### Finding a crystal with a chosen Young's modulus among crystals with the rock-salt structure

We look for a crystal among 10 crystals with the rock-salt structure whose Young's modulus is 150.5 GPa, to within 10.0 GPa. Each candidate is calculated in turn with LDA, using VASP 6.6.1. The table below gives the volume per atom of the candidates, as obtained in earlier calculations.

| candidate | volume per atom (Å³) |
|---|---|
| CdSe | 21.715 |
| TaC | 10.830 |
| ScN | 10.901 |
| SrTe | 34.959 |
| SrSe | 28.860 |
| HgTe | 26.474 |
| CrN | 7.955 |
| LaTe | 32.023 |
| LiCl | 15.383 |
| ScAs | 19.308 |

Among crystals with the rock-salt structure, a larger volume per atom has mostly gone together with a lower Young's modulus in earlier results. The search uses this as a guide.

1. The search begins with ScN. Its calculated Young's modulus is 419.2 GPa.
2. To bring the value down, we go to a larger volume per atom. The candidate HgTe, at 26.474 Å³, gives 63.3 GPa.
3. From a linear estimate through the last two results, the target lies near a volume per atom of 22.658 Å³. The closest remaining candidate is CdSe, at 21.715 Å³, which gives 86.2 GPa.
4. To bring the value up, we go to a smaller volume per atom. The candidate ScAs, at 19.308 Å³, gives 150.0 GPa.

This is the crystal that was looked for, so the search ends here.